**Searching films with (001) faces for a target electron affinity**

Target: an electron affinity of 4.28 eV, tolerance 0.10 eV, among 14 films with (001) faces. The calculations use LDA in GPAW and treat one candidate at a time. These calculations use structures relaxed earlier with r2SCAN.

Earlier calculations give the band gap of each candidate:

```
candidate	crystal structure	film	band gap (eV)
Pb3TeSe2(001)	Immm	19.8 Å	0.199
PbSe(001)	rock salt	15.6 Å	0.663
CdCl2(001)	Pnnm	7.8 Å	2.637
SnO2(001)	Fd-3m	6.7 Å	1.157
MgGeO2(001)	Pnma	5.0 Å	2.904
AlAs(001)	Pa-3	10.4 Å	1.279
PbF2(001)	Pnma	3.8 Å	4.323
MgHf2O5(001)	Cmcm	10.4 Å	3.577
GaAs(001)	Pa-3	3.5 Å	1.655
HfO2(001)	P4_2/mnm	9.6 Å	3.873
Pb2TeSe(001)	C2/m	7.3 Å	0.277
AgCl(001)	rock salt	21.8 Å	0.676
TiO2(001)	Pbcn	7.3 Å	2.103
HfSnO4(001)	P2_1/c	8.0 Å	2.195
```

Earlier results for films with (001) faces show a trend: as the band gap grows, the electron affinity mostly falls. This trend steers the choice of the next candidate. The first candidate is AgCl(001), with an electron affinity of 5.07 eV. The result exceeds the target. We move to a larger band gap and pick GaAs(001) (1.655 eV), which gives 3.89 eV. By a straight line through the last two results, the target lies near a band gap of 1.331 eV. Closest among those left is AlAs(001) with 1.279 eV, and it gives 4.33 eV. The value falls within the tolerance, which makes this the crystal the search looks for.